At which pressure does the density of Co2Ni2RuSi10 (R3m) reach 5.26 g/cm³, within 0.01 g/cm³? We answer this with PBEsol calculations in VASP. The search is limited to the settings 0, 1.5, 3 and 4.5 GPa.

The first run, at 0 GPa, gives 5.22 g/cm³. The current result is too low, and pressure raises the density. The next run therefore uses 1.5 GPa and yields 5.26 g/cm³. The result matches the target of 5.26 g/cm³ within the tolerance, and the search stops after two runs.